For Ta2Nb2AsP3 (Cm), the biaxial strain in the (010) plane giving a strain normal to the plane of −1.81 %, with a tolerance of 0.20 %, was searched for. The calculations were carried out at the optB88-vdW level using CP2K 2026.2. The accessible settings are restricted to -2.4, -1.2, +1.2 and +2.4 %, and no runs are possible at any other value.

The first run, at −1.2 %, gave 0.98 %. So far the result is too high. It is known that a crystal that is stretched in a plane usually gets thinner across it. Accordingly, +2.4 % is chosen as the next setting, and −1.79 % is obtained. The target of −1.81 % is thus met within the tolerance, and the search is ended after two runs.